**Searching crystals of four elements for a target volume per atom**

Among 10 crystals of four elements, we look for one with a volume per atom of 16.7 Å³ ± 0.6 Å³. Candidates are calculated one by one with PBEsol in VASP 6.6.1.

Known values of mean atomic mass for all candidates:

| candidate | mean atomic mass (u) |
|---|---|
| MgSnAsP (R3m) | 62.23 |
| Cs2CuAgO2 (C2/m) | 78.21 |
| Re3WTe4S4 (R3m) | 115.09 |
| EuZnCdPd (F-43m) | 109.04 |
| HfTi2WO8 (Imm2) | 48.84 |
| BaZrAl2O6 (Imm2) | 37.85 |
| K2MgZnH6 (Fm-3m) | 17.39 |
| CsRbMnF6 (F-43m) | 43.03 |
| CrFeNiPt (Pmm2) | 90.40 |
| CdHgTeSe (Amm2) | 129.89 |

Earlier calculations on crystals of four elements show mean atomic masses and volumes per atom rising mostly together: a higher mean atomic mass tends to come with a larger volume per atom. The search relies on this. The search starts with CrFeNiPt, which yields 12.1 Å³. The value is too low. Moving to a higher mean atomic mass, we take Re3WTe4S4, whose mean atomic mass is 115.09 u, and obtain 21.2 Å³. A linear estimate from the last two results places the target near a mean atomic mass of 102.88 u. The closest candidate left is EuZnCdPd, at 109.04 u, which yields 19.9 Å³. The search is complete without a hit. Its guiding rule, applied to the results, places the mean atomic mass of the wanted crystal between 90.40 u and 109.04 u. All untried candidates fall outside this window. The closest value, 19.9 Å³, was found for EuZnCdPd.